Using PET-OMAD-S+D3(BJ) in UPET, we search for the biaxial strain in the (0001) plane at which the volume per atom of LiGaS2 (P-3m1) equals 16.2 Å³ to within 0.1 Å³. In answering this, we are restricted to the settings at which a run can be made, namely -3, -1.5, 0, +1.5 and +3 %.

Our first run is made at 0 % and returns 15.5 Å³. We know that stretching a crystal usually gives it more volume. With the current value too low, this points us toward +1.5 %, and the run there gives 15.9 Å³. A straight line through the last two runs reaches the target at about +2.6 %. The nearest available setting is +3 %, which gives 16.2 Å³. The result therefore lies close enough to the target of 16.2 Å³, and we stop after three runs.